Searching among crystals of space group I4/mmm for a chosen volume per atom

Among 16 crystals of space group I4/mmm, I looked for one with a volume per atom of 16.03 Å³ within 0.50 Å³, calculating the volume per atom with r2SCAN in GPAW for one candidate at a time.

The mean atomic mass of each candidate is already known and is listed in the table below.

```
candidate      mean atomic mass (u)
LaAl8Cu4                       46.8
LaB2                           53.5
Pd                            106.4
Cs2SnPbBr4Cl2                  98.2
BaAg2S2                        83.4
Ca2ZnH6                        16.8
ZrZn3                          71.8
ScCu2                          57.3
Zr2Cd                          98.3
BaC2                           53.8
NbP2                           51.6
VSi2                           35.7
Al2Ir                          82.1
Li2PtH4                        30.4
NbH                            47.0
Cr2Ga                          57.9
```

Among crystals of space group I4/mmm, a higher mean atomic mass has in earlier calculations mostly gone together with a larger volume per atom, and I relied on this to choose the next candidate.

I started the search with Li2PtH4, whose volume per atom came out as 9.48 Å³. The result lies below the target, which calls for a higher mean atomic mass. I took LaB2, at 53.5 u, and its calculation gave 19.36 Å³. A linear estimate from the last two results places the target near a mean atomic mass of 45.7 u. The nearest remaining candidate is LaAl8Cu4, with 46.8 u, which gave 15.55 Å³. The crystal thus meets the criterion, and the search was complete after three runs.